Search over share of S replaced by Se for Cd4TeS3 (Amm2): the volume per atom should come to 30.345 Å³ within 0.100 Å³. Calculations: PBE, VASP. Runs are limited to 0, 33.3, 66.7 and 100 %.

First run at 100 %: 31.371 Å³.

First run at an extreme setting: the value is too high. All remaining settings lie on one side of it. Next is 66.7 %, with a result of 30.380 Å³.

That lies close enough to the target of 30.345 Å³, and the search stops here after two runs.